## Finding the share of Zn replaced by Mg that gives ZnSiN2 (P3m1) the wanted density

Let's find which share of Zn replaced by Mg brings the density of ZnSiN2 (P3m1) to 2.973 g/cm³, within 0.080 g/cm³. The calculations use PBE in the unnamed code. The set of possible runs is limited to 0, 33.3, 66.7 and 100 %.

Our first setting is 66.7 %, and it gives 3.565 g/cm³. The result is too high. To find out which direction helps, we make a second run at 33.3 %, which comes out at 4.128 g/cm³. Wrong direction. So we switch to the other side and try 100 %, which gives 3.009 g/cm³. This result is within the tolerance, which ends the search.